For NaYPd10 (P6/mmm), the strain along [0001] under uniaxial stress is to be found at which the density equals 9.46 g/cm³ within 0.01 g/cm³. To this end, a series of calculations is performed in VASP 6.6.1 with PBEsol. Runs were possible at -1.6, -0.8, 0, +0.8 and +1.6 % only, and the discussion below is confined to these settings.

The first calculation, at −0.8 %, gives 9.48 g/cm³.

At 0 %, the calculation gives 9.45 g/cm³. This setting was selected because the preceding value was too high and because stretching a crystal usually lowers its density.

The deviation from the target is within the tolerance. The search is accordingly complete after two runs.

Between the runs, interpolation gives about −0.267 % as the setting at which the value would be exactly 9.46 g/cm³.